**Which of the crystals that contain iron reaches the wanted formation energy**

This section describes a search among 11 crystals that contain iron for a formation energy of −0.372 eV/atom, within a tolerance of 0.020 eV/atom. Each candidate was calculated in turn with PBEsol as implemented in VASP 6.6.1. The following table gives the known mean atomic mass of each candidate.

| candidate | structure | mean atomic mass (u) |
|---|---|---|
| Fe4CoPd | Pm | 65 |
| ZrFe6Ge6 | P6/mmm | 66 |
| Fe2SiGe | P-6m2 | 53 |
| Fe3Ni5Pt4 | Pmmm | 103 |
| Al3Fe2 | I4/mmm | 39 |
| FeAgO2 | C2/m | 49 |
| FeNiPdPt | R3m | 104 |
| FePtB2 | Amm2 | 68 |
| Al2FeCo4W | R-3m | 66 |
| InFeH2Se4 | Pm | 61 |
| MnFe3CoPd3 | P-4m2 | 75 |

For crystals that contain iron, earlier results indicate that the formation energy is mostly higher where the mean atomic mass is higher. The choice of candidates follows this trend. A first calculation for InFeH2Se4 gives −0.136 eV/atom. The value lies above the target. A crystal with a lower mean atomic mass is therefore next: Al3Fe2, whose mean atomic mass is 39 u. It gives −0.374 eV/atom. That matches the target of −0.372 eV/atom, so this is the crystal sought, found after two runs.